### Screening crystals of three elements for a given bulk modulus

Among 13 crystals of three elements, one is sought whose bulk modulus equals 69 GPa to within 6 GPa. Calculations with LDA in VASP are made for a single candidate at a time.

Earlier calculations give the following values of mean nearest-neighbour distance for the candidates.

```json
[
  {"candidate": "Zn5TeS4 (I-4m2)", "mean nearest-neighbour distance (Å)": 2.339},
  {"candidate": "MnZn2Ni (P4/mmm)", "mean nearest-neighbour distance (Å)": 2.477},
  {"candidate": "BaFeO3 (cubic perovskite)", "mean nearest-neighbour distance (Å)": 2.093},
  {"candidate": "Ag3AuS2 (R32)", "mean nearest-neighbour distance (Å)": 2.319},
  {"candidate": "TaPbO3 (cubic perovskite)", "mean nearest-neighbour distance (Å)": 2.171},
  {"candidate": "Al6NiRu (P-6m2)", "mean nearest-neighbour distance (Å)": 2.454},
  {"candidate": "GeSnS2 (P4/mmm)", "mean nearest-neighbour distance (Å)": 2.761},
  {"candidate": "SrTiO3 (cubic perovskite)", "mean nearest-neighbour distance (Å)": 2.091},
  {"candidate": "Ga3InSb4 (P-43m)", "mean nearest-neighbour distance (Å)": 2.655},
  {"candidate": "FeRuS4 (P2/m)", "mean nearest-neighbour distance (Å)": 2.224},
  {"candidate": "BaCa2Sb2 (P-3m1)", "mean nearest-neighbour distance (Å)": 3.179},
  {"candidate": "GaBiO3 (R3c)", "mean nearest-neighbour distance (Å)": 2.002},
  {"candidate": "ZnBeSe2 (P-4m2)", "mean nearest-neighbour distance (Å)": 2.275}
]
```

In earlier work on crystals of three elements, those with a larger mean nearest-neighbour distance were mostly found to have a lower bulk modulus. Candidates are picked with this in mind. Starting with ZnBeSe2 gives a bulk modulus of 78 GPa. With the value above the target, a candidate with a larger mean nearest-neighbour distance is needed, and Ag3AuS2 (2.319 Å) gives 70 GPa. This crystal is therefore the one being looked for.